The aim here is to find the pressure at which CoNiPt2Si2 (R3m) has a lattice parameter a of 3.7609 Å, give or take 0.0020 Å. Each run uses r2SCAN in GPAW 26.7.0. The available settings are limited to 0, 5, 10 and 20 GPa.

First up is 0 GPa, giving 3.8108 Å. 5 GPa comes next, because the value is too high and pressure usually shortens the lattice parameters. This run gives 3.7940 Å. The last step went the right way but not far enough, so the next run goes further, to 10 GPa. It gives 3.7803 Å. By a linear estimate from the last two points, the target sits at about 17.1 GPa. The run at 20 GPa, the closest available, gives 3.7618 Å. Close enough to 3.7609 Å, so no further runs are needed.